## Biaxial strain in the (001) plane required for a target volume per atom in RuSi (P2_13)

For RuSi (P2_13), the biaxial strain in the (001) plane is sought at which the volume per atom equals 12.73 Å³ to within 0.02 Å³. The runs are done with PBEsol in the unnamed plane-wave code. Runs are available only at -1.5, -0.75, 0, +0.75 and +1.5 %.

Starting at 0 % gives a value of 12.89 Å³.

It is known that stretching a crystal usually gives it more volume. The value so far being too high, -1.5 % was chosen next and gave 12.73 Å³.

This lies within the tolerance of the target, so the search ends.